Our question concerns BN (zinc blende): what share of B replaced by Al brings its entropy at 298 K to 3.18 J/(K·mol of atoms), give or take 0.40 J/(K·mol of atoms)? To find out, we run PBEsol calculations in Quantum ESPRESSO 7.5. Keep in mind that runs are available only at 0, 25, 50, 75 and 100 %, so the answer has to be one of these values.

We begin with a run at 25 %, which gives 5.58 J/(K·mol of atoms). Because the result is too high and a single run says nothing about the direction, we add a run at 50 %. The result is 7.46 J/(K·mol of atoms). The direction was wrong, so we move to the other side, to 0 %. The result is 3.31 J/(K·mol of atoms). The result is within the accepted tolerance, so we can stop.